Task: find the pressure at which Zn3AsP (Cmme) has a lattice parameter b of 7.9301 Å ± 0.0200 Å, using PET-OMAD-S in UPET. You can run the calculation at 0, 4, 8 and 16 GPa, but at no other setting.

We start at 16 GPa and obtain 7.8680 Å.

The value so far is too low. Since pressure usually shortens the lattice parameters, the next setting is 8 GPa, which gives 7.9771 Å. Result: no suitable setting. The target 7.9301 Å falls between the results of the adjacent settings 8 GPa and 16 GPa, both outside the tolerance. Best is 8 GPa, with 7.9771 Å, and a linear estimate gives about 11.4 GPa.